This entry searches 9 point defects in crystals that contain aluminium for a defect formation energy of 2.3 eV, within 0.2 eV. Each candidate is calculated in turn with PBEsol in Quantum ESPRESSO.

The table lists the maximum shift of a host atom of each candidate, taken from earlier calculations.

| candidate | crystal structure | defect | max. shift of a host atom (Å) |
|---|---|---|---|
| Al4SbAs2P | Pm | Li interstitial, cell of 33 atoms | 0.15 |
| AlInAsP | R3m | As interstitial, cell of 29 atoms | 1.32 |
| Ti3Al | P6_3/mmc | Al-on-Ti antisite, cell of 24 atoms | 0.06 |
| Al3As2P | P3m1 | P-on-Al antisite (next to 3 As and 1 P), +1.2% biaxial strain in the (0001) plane, cell of 24 atoms | 0.09 |
| Sc2Al3GaN6 | Cm | Sc vacancy (site 1 of 2), cell of 35 atoms | 0.21 |
| Ti3Al8Mo | Imm2 | Ti vacancy (site 1 of 3), cell of 23 atoms | 0.15 |
| Al2AsP | R3m | P vacancy, +1.2% biaxial strain in the (0001) plane, cell of 27 atoms | 0.58 |
| Zr2AlC | P6_3/mmc | Zr-on-Al antisite, cell of 32 atoms | 0.09 |
| Al5GaP6 | Pm | Al interstitial, cell of 25 atoms | 0.18 |

Earlier data on point defects in crystals that contain aluminium link the maximum shift of a host atom to the defect formation energy. A larger maximum shift of a host atom there mostly means a higher defect formation energy. This directs the search. First candidate: the As interstitial in AlInAsP, with a defect formation energy of 2.8 eV. The result is above the target. The next candidate should have a smaller maximum shift of a host atom. The P vacancy in Al2AsP, at 0.58 Å, gives 4.2 eV. The P vacancy in Al2AsP did not behave as the rule of thumb expects. Its result went further from the target. So the maximum shift of a host atom alone does not decide. We are above the target, so we move to the Sc vacancy in Sc2Al3GaN6, with a smaller maximum shift of a host atom of 0.21 Å. Its result is 10.0 eV. The result for the Sc vacancy in Sc2Al3GaN6 moved away from the target, against the rule of thumb. The maximum shift of a host atom is not all that counts. As the result lies above the target, the search continues with the P-on-Al antisite in Al3As2P, where the maximum shift of a host atom is smaller at 0.09 Å, and obtains 2.4 eV. This crystal is the match. The search took four runs.